Target density for AlGa3O6 (Cm): search over pressure

For AlGa3O6 (Cm), the pressure giving a density of 5.77 g/cm³ within 0.01 g/cm³ is located by calculations with PET-OMAD-S+D3(BJ) in UPET. Calculations are available only at the following settings: 0, 2.5, 5, 7.5 and 10 GPa.

The first run, at 0 GPa, gives 5.48 g/cm³. It is known that pressure raises the density. As the value was too low, the search moved to 2.5 GPa, and the result was 5.55 g/cm³.

A linear estimate based on the last two runs points to about 10.4 GPa, and the nearest available setting, 10 GPa, yields 5.78 g/cm³. The deviation from the target is within the tolerance. The search therefore ends.